Mean nearest-neighbour distance of BaSrHf2O6 (Imm2) as a function of pressure

We look for the pressure that brings the mean nearest-neighbour distance of BaSrHf2O6 (Imm2) to 2.18 Å (tolerance 0.01 Å), calculating with PBEsol in Quantum ESPRESSO. Only the settings 0, 5, 10 and 20 GPa are available for runs.

At 5 GPa, the calculation gives 2.16 Å. Pressure usually brings the atoms closer together. With the value so far too low, the search continues at 0 GPa, which yields 2.18 Å. This meets the target of 2.18 Å within tolerance, and the search ends after two runs in total.